**Dependence of the volume per atom of BeSe (zinc blende) on isotropic strain**

Calculations with PBEsol in the unnamed code were used to establish at which isotropic strain the volume per atom of BeSe (zinc blende) comes to 17.2 Å³, with a tolerance of 0.1 Å³. Runs can be carried out at -1.99, -0.91, 0, +0.61 and +5.35 % and at no other settings.

The search was started at 0 %, where a value of 16.9 Å³ was obtained. As the result is too low and a stretched lattice has more volume per atom, the search was moved accordingly. With +5.35 %, 19.7 Å³ was obtained.

A linear estimate from the last two results places the target near +0.57 %. The closest available setting is +0.61 %, which gave 17.2 Å³. The target of 17.2 Å³ is thereby met within the tolerance, and the search was stopped.